At what pressure does the elastic constant C12 of NaHF2 (R-3m) equal 46.35 GPa to within 1.00 GPa? This is determined by PBEsol calculations in VASP. Calculations are available only at the following settings: 0, 2, 4 and 6 GPa.

The first run, at 2 GPa, gives 27.98 GPa.

The value falls short of the target, and the direction of the dependence is not yet known. A second run at 6 GPa gives 45.90 GPa.

With this result the target of 46.35 GPa is reached within the tolerance, and the search stops.